## Fermi velocity of InAuSeS (R3m) as a function of pressure

The aim here is to find the pressure at which InAuSeS (R3m) has a Fermi velocity of 5.677 ×10⁵ m/s, within 0.020 ×10⁵ m/s. The Fermi velocity was calculated with PBE in VASP 6.6.1. Only the settings 0, 2, 4 and 6 GPa are accessible in these calculations.

Starting at 0 GPa, we obtain 5.218 ×10⁵ m/s.

Because the first run was made at an extreme setting and its value came out too low, the search can move in one direction only. With 4 GPa, the result is 5.545 ×10⁵ m/s.

The linear estimate based on the last two runs is about 5.6 GPa. At 6 GPa, the nearest setting available, the result is 5.680 ×10⁵ m/s.

This is within the tolerance of the target, and the search ends here.